At which biaxial strain in its plane does the band gap of WTe2 (single layer) come to 1.08 eV, within 0.01 eV? To answer this, optB86b-vdW calculations are run in VASP 6.6.1 at several settings. No run can be made at settings other than -1, -0.5, 0, +0.5 and +1 %.

The search starts at 0 %, where the result is 1.13 eV. The value is too high. Since one run alone does not tell which direction lowers it, a second run follows at +1 %, giving 1.03 eV.

A linear estimate from the last two results places the target near +0.50 %. The next run is therefore at +0.5 %, the closest setting available, and it gives 1.08 eV. This result is within the tolerance, so the search ends here.